**Search over biaxial strain in the (001) plane for a set in-plane stress in TaNO (C2/m)**

This search looks for the biaxial strain in the (001) plane giving TaNO (C2/m) an in-plane stress of −8.59 GPa, with a tolerance of 0.80 GPa. Each run is an r2SCAN calculation in VASP 6.6.1. Worth bearing in mind that runs are limited to -1.6, -0.8, +0.8 and +1.6 %.

The first run, at +0.8 %, gives 3.91 GPa. Because more stretching needs more tensile stress, and the current value is too high, −1.6 % is the setting to try next. It gives −8.18 GPa. That is within the tolerance of the target, so the search stops here after two runs.